## Matching a required band gap within crystals that contain calcium

The search covers 9 crystals that contain calcium, and ends when a candidate with a band gap of 1.106 eV, within 0.100 eV, is found. Each r2SCAN calculation is done in VASP 6.6.1.

Earlier calculations give the following formation energy for the candidates:

```
candidate  structure  formation energy (eV/atom)
CaGa6          Pm-3m                        0.14
CaZn5Te6       P-31m                       −0.45
Ca2SeS         P-6m2                       −2.22
Ca2SiO4       I4/mmm                       −3.21
CaGe2O5         C2/c                       −2.32
Ca3GeS          Imma                       −1.26
CaGeSn2O6     P4/mmm                       −1.73
Ca2TaBiO6       C2/m                       −2.77
Ca2NbO4       I4/mmm                       −3.04
```

For crystals that contain calcium, previous results suggest that the band gap is mostly smaller when the formation energy is higher, and the candidates are chosen with this in mind.

First, CaGe2O5 is calculated: 3.362 eV. The result exceeds the target, so a crystal with a higher formation energy is needed. CaZn5Te6, with −0.45 eV/atom, gives 0.000 eV. On a linear estimate, the target corresponds to a formation energy near −1.07 eV/atom. Among the remaining crystals Ca3GeS is closest, at −1.26 eV/atom, and its result is 0.908 eV. A straight line through the last two results puts the target at a formation energy of about −1.44 eV/atom. Of the candidates left, CaGeSn2O6 comes nearest (−1.73 eV/atom), and it gives 2.758 eV. The search ended without a match. Going by the results so far and the rule that guided the search, the wanted crystal should have a formation energy between −1.73 eV/atom and −1.26 eV/atom, but none of the untried candidates falls within that range. The closest result was that of Ca3GeS, at 0.908 eV.